This search concerns RuO2 (rutile) and its maximum zone-centre phonon frequency without LO shift. The target is 678.41 cm⁻¹, with a tolerance of 4.00 cm⁻¹. The setting to vary is the pressure, and the runs use PET-OMat-S in UPET. The available settings are limited to 0, 3, 6 and 9 GPa.

At 0 GPa, the first run gives 668.00 cm⁻¹.

The first run was made at a setting at one end of the range, and its value was too low, so only settings on one side remain. The next run therefore uses 3 GPa, which gives 687.32 cm⁻¹. Settings 0 GPa and 3 GPa sit next to each other in the range. Their results bracket the target of 678.41 cm⁻¹. Yet both are outside the tolerance. We report 3 GPa as the closest, with 687.32 cm⁻¹. A linear estimate between them gives about 1.6 GPa.